At which strain along [11-20] under uniaxial stress does the transverse strain of CdHgS2 (P3m1) reach 0.3 %, to within 0.1 %? Calculations with PET-OMat-S in UPET answer this. Calculations are limited to -2, -1, +1 and +2 %.

The first run, at +2 %, gives -0.7 %.

-1 % is tried next because the value so far is too low and a crystal that is stretched in one direction usually shrinks across it. The result is 0.3 %.

This is close enough, and the search ends.